The question is at which strain along [001] under uniaxial stress the volume per atom of SbNO (I2_12_12_1) reaches 19.839 Å³, within 0.020 Å³. Calculations with r2SCAN in the unnamed plane-wave code answer it. Each run must use one of the settings -4.5, -3, -1.5 and 0 %.

A first calculation at 0 % yields 20.015 Å³.
It is known that stretching a crystal usually gives it more volume. The value reached so far is too high. The next run therefore uses -1.5 %. Its result is 19.928 Å³.
The last two runs define a straight line. It meets the target at about -3.0 %. At -3 %, the nearest setting, the value is 19.828 Å³.
The result at -3 % is 19.828 Å³. This satisfies the target of 19.839 Å³. The search took three runs.